At which biaxial strain in the (001) plane does the strain normal to the plane of Li2MnCoP2 (P-4m2) come to 1.098 %, within 0.100 %? This is answered by MACE-MPA-0 calculations carried out in MACE 0.3.16. The settings available for runs are limited to -1, -0.5, +0.5 and +1 %.

The first run, at −0.5 %, gives 0.508 %. It is known that a crystal that is stretched in a plane usually gets thinner across it. With the current value too low, −1 % was therefore chosen next, and 1.032 % was obtained. With this, 1.098 % is matched within the tolerance after two runs, and the search is closed.